We want to know the biaxial strain in its plane for which the mean nearest-neighbour distance of NbWTe4 (single layer) comes to 2.755 Å within 0.001 Å. Calculations with r2SCAN, carried out in the unnamed code, will tell us. The calculations in this exercise can only be run at the following settings: 0, +1, +2 and +3 %.

We begin with a run at 0 %, which gives 2.744 Å. Our current result is too low, and we know that stretching a crystal usually moves its atoms apart. This tells us which side of the range to search, and the next run, with +1 %, gives 2.749 Å.

The linear estimate based on the last two runs is about +2.2 %. Since +2 % is the nearest setting we have, we run there and find 2.755 Å. The result is within the accepted tolerance, so we can stop.